The task here is to find, among 10 crystals that contain lead, a crystal whose band gap is 2.054 eV within 0.100 eV. Each candidate is calculated in turn with RPBE in PySCF 2.15.1. These calculations start from structures relaxed with PBE, not with the method used for the properties themselves.

The known values of the mean atomic mass for all candidates are collected in the table below.

\begin{tabular}{lr}
\hline
candidate & mean atomic mass (u) \\
\hline
TiSnPb2O6 (I4mm) & 67.70 \\
TaPb2BiO6 (Fm-3m) & 90.03 \\
BaZr2PbO6 (Amm2) & 62.30 \\
PbBrCl (P4/nmm) & 107.52 \\
SiPb3 (R3m) & 162.42 \\
ScTaPb2O6 (Fm-3m) & 73.63 \\
Pb4SeS3 (P2/c) & 125.49 \\
SiPb (CsCl type) & 117.64 \\
CdPbSeS (P4/mmm) & 107.66 \\
Si2Ge3Pb (Cm) & 80.21 \\
\hline
\end{tabular}

Earlier results for crystals that contain lead show that those with a higher mean atomic mass mostly have a smaller band gap. We use this to guide the choice among the candidates.

Starting with CdPbSeS, we obtain a band gap of 0.000 eV. This is too low, so the next candidate should have a lower mean atomic mass. We take BaZr2PbO6, with a mean atomic mass of 62.30 u, and obtain 3.418 eV. From a straight line through the two latest results, the target should be near a mean atomic mass of 80.40 u. The nearest candidate left is Si2Ge3Pb, at 80.21 u, with a result of 0.000 eV. The linear estimate from the last two results is a mean atomic mass of about 69.45 u. Among the remaining crystals, TiSnPb2O6, with 67.70 u, is nearest, and its value is 2.099 eV. This is close enough to the target of 2.054 eV, so this is the crystal we set out to find.